Identification of a crystal with a specified longitudinal speed of sound among crystals that contain cadmium

Among 11 crystals that contain cadmium, a crystal with a longitudinal speed of sound of 3.995 km/s (tolerance 0.100 km/s) was sought. Each candidate was calculated in turn with PBEsol in VASP 6.6.1. For all candidates, the mean atomic mass was available beforehand, as listed below.

| candidate | structure | mean atomic mass (u) |
|---|---|---|
| Cd2Sb2O7 | Fd-3m | 52.76 |
| CaCdSi2O6 | C2/c | 30.47 |
| LiCdN | half-Heusler | 44.45 |
| CsCdSb | P4/nmm | 122.36 |
| GaCd2AgSe2S2 | Fmm2 | 78.06 |
| ZnCdO2 | I4_1/amd | 52.45 |
| Mg3ZnCd2Te6 | Cm | 94.06 |
| Cd3TeSe2 | P-3m1 | 103.80 |
| CdHg2Te2Se | P3m1 | 141.29 |
| Mg3Zn2CdSe6 | P3m1 | 65.83 |
| AlGaCdTe4 | I-4 | 102.79 |

For crystals that contain cadmium, earlier results indicated that the longitudinal speed of sound was mostly lower where the mean atomic mass was higher. The search made use of this.

The first candidate was AlGaCdTe4, with a longitudinal speed of sound of 3.132 km/s. Since the value fell short of the target, GaCd2AgSe2S2 was chosen for its lower mean atomic mass of 78.06 u. The result was 3.988 km/s. This crystal matched the requirement, and the search ended after two runs.